Which of 10 crystals with the Heusler structure that contain lead has a Fermi velocity of 5.201 ×10⁵ m/s, within 0.300 ×10⁵ m/s? Candidates are calculated one by one, using PBEsol in GPAW. The mean nearest-neighbour distance of each candidate is known from earlier calculations and is listed below.

```
candidate	mean nearest-neighbour distance (Å)
VCo2Pb	2.615
Li2CdPb	2.917
NiCu2Pb	2.645
Ni2AuPb	2.691
MnCo2Pb	2.602
Li2MgPb	2.918
LiRuPb2	2.898
Ni2RuPb	2.625
NaLi2Pb	3.011
FeRu2Pb	2.703
```

Among crystals with the Heusler structure that contain lead, a larger mean nearest-neighbour distance has generally gone with a higher Fermi velocity in earlier results, and the search is steered accordingly.

Ni2RuPb was calculated first and gives 1.608 ×10⁵ m/s. The value falls short of the target. We therefore moved to LiRuPb2, whose mean nearest-neighbour distance is larger at 2.898 Å, and obtained 5.059 ×10⁵ m/s. This crystal fits the target, and the search stops here.